A mean nearest-neighbour distance of 2.5131 Å, to within 0.0300 Å, is wanted from among 15 crystals with the spinel structure. The mean nearest-neighbour distance is worked out in UPET 0.3.1 with PET-OMat-S, one crystal at a time. Below are the candidates and their already known mean atomic mass.

```
candidate  mean atomic mass (u)
ZnCr2Te4                     97
ZnCu2O4                      37
MnCr2S4                      41
Lu2MgSe4                     99
ZnCr2S4                      43
In2CdS4                      67
Cu2SiO4                      31
Cr2CuO4                      33
Cr2CdS4                      49
Sc2MnSe4                     66
MgSc2Se4                     61
Al2NiO4                      25
Ge2SiN4                      33
Pd2SiO4                      44
ZnCr2Se4                     69
```

Earlier results suggest a rule for crystals with the spinel structure. Those with a higher mean atomic mass mostly show a larger mean nearest-neighbour distance, and the next candidate is picked accordingly.

Lu2MgSe4 is calculated first and gives 2.6692 Å. That is too high, so next comes a crystal with a lower mean atomic mass: ZnCr2Te4, at 97 u. It gives 2.7016 Å. ZnCr2Te4 does not follow the guide: its result is further off. Mean atomic mass alone does not decide the matter, and the search continues. Since the value is too high, ZnCr2Se4 is chosen for its lower mean atomic mass of 69 u. Its result is 2.5016 Å. The crystal matches the target of 2.5131 Å, so no further crystals need checking.